# The density of Y5Pb3 (P6_3/mcm) as a function of biaxial strain in the (10-10) plane

For Y5Pb3 (P6_3/mcm), which biaxial strain in the (10-10) plane brings the density to 7.426 g/cm³, give or take 0.020 g/cm³? We find out by running r2SCAN in VASP. Only the settings 0, +1, +2 and +3 % can actually be computed here.

Our first calculation is at 0 %, and it gives 7.526 g/cm³.

We are too high at the moment. Recall that stretching a crystal usually lowers its density. Following that, we try +1 % next, which gives 7.416 g/cm³. That is within the tolerance, so the search ends here after two runs.